Si4Sn (R3m): biaxial strain in the (0001) plane required for a target mean nearest-neighbour distance

The biaxial strain in the (0001) plane is sought at which Si4Sn (R3m) has a mean nearest-neighbour distance of 2.426 Å, within 0.001 Å, using calculations with MACE-MPA-0 in MACE. Calculations are available only at -0.75, 0, +0.75 and +1.5 %.

A first calculation at 0 % gives 2.417 Å.

Since stretching a crystal usually moves its atoms apart and the present value is too low, +0.75 % is the natural next setting. It yields 2.422 Å.

Drawn through the last two runs, a straight line meets the target at about +1.35 %. The next run is at +1.5 %, the nearest setting, and gives 2.426 Å.

With this value inside the tolerance, no further runs are needed.